For GeSnSeS3 (P3m1), the question is what biaxial strain in the (0001) plane gives a volume per atom of 20.7 Å³, within 0.1 Å³. Runs at different settings were calculated in VASP with r2SCAN+D3(BJ). Calculations can only be carried out at the following settings: -4.5, -3, -1.5 and 0 %.

The first run, at 0 %, gives 22.1 Å³.

The current result is too high. From physics it is known that stretching a crystal usually gives it more volume. Following this, the next run used -1.5 % and gave 21.6 Å³.

A linear estimate from the last two runs gives about -4.2 %. The next run is therefore made at -4.5 %, the nearest available setting, and gives 20.7 Å³.

This meets the target of 20.7 Å³ within the tolerance, and the search ends.